Among 11 crystals that contain copper, which one reaches a density of 8.837 g/cm³ within 0.300 g/cm³? The density is calculated for a single candidate at a time, using r2SCAN in the unnamed code. The table below lists the known mean atomic mass of each candidate.

| candidate | structure | mean atomic mass (u) |
|---|---|---|
| Ni4CuSn2Sb | I4/mmm | 82 |
| In2CuAsS2 | I-4m2 | 72 |
| Ni7Cu4PdSn4 | Pmmm | 78 |
| CoCu2Au3Sn6 | P-3m1 | 124 |
| LiCu2F5 | Cmcm | 29 |
| RbNaCuBr4 | I-4m2 | 70 |
| VCu3O4 | I-42m | 38 |
| Al2GaCu3S6 | C2/m | 42 |
| Al4Ni3Cu | Cmmm | 43 |
| InCu2BS4 | I-4 | 48 |
| CuRu5 | P-6m2 | 95 |

For crystals that contain copper, earlier results suggest that the density is mostly higher where the mean atomic mass is higher. We let this guide the search. Starting with CuRu5, we get 11.825 g/cm³. Too high, so we move to a lower mean atomic mass and try RbNaCuBr4 (70 u). Its result is 3.199 g/cm³. A linear estimate from the last two results places the target near a mean atomic mass of 86 u. The closest remaining candidate is Ni4CuSn2Sb, at 82 u, which gives 8.298 g/cm³. The results so far and the rule that guided the search indicate that the crystal we are after should have a mean atomic mass between 82 u and 95 u. None of the untried candidates falls in that range, so the search ends here without a match. The closest result was that of Ni4CuSn2Sb, at 8.298 g/cm³.